The aim is to find, among 10 films that contain sulfur, one with an ionisation energy of 4.3 eV, within 0.1 eV. Candidates are calculated one by one with PBEsol in VASP 6.6.1. Earlier calculations give the band gap of each candidate:

| candidate | crystal structure | film | band gap (eV) |
|---|---|---|---|
| Zn2TeS(11-20) | R3m | 4.0 Å | 2.649 |
| Ga4CdAs4S(11-20) | R3m | 8.0 Å | 1.209 |
| GaAgSeS(010) | Cc | 8.2 Å | 1.488 |
| MgCdSeS(11-20) | P3m1 | 6.3 Å | 2.408 |
| Pb2SeS(110) | P2/m | 3.7 Å | 0.439 |
| BaS(110) | rock salt | 11.2 Å | 1.517 |
| Ge5Te2Se2S(11-20) | R3m | 6.0 Å | 0.541 |
| MgZn2CdS4(010) | Cm | 7.8 Å | 2.515 |
| Zn2SeS(010) | Cm | 9.7 Å | 2.081 |
| ZnSiCS(11-20) | R3m | 9.9 Å | 1.012 |

Trend from earlier results, limited to films that contain sulfur: larger band gap, mostly higher ionisation energy. Candidates are picked accordingly.

The search starts with Zn2SeS(010), which gives 5.8 eV.

To bring the value down, Ge5Te2Se2S(11-20) is taken next, with a smaller band gap of 0.541 eV. It gives 4.8 eV.

The result exceeds the target. Next is a crystal with a smaller band gap, Pb2SeS(110) (0.439 eV), which gives 4.2 eV.

This crystal meets the criterion, so no further candidates are checked.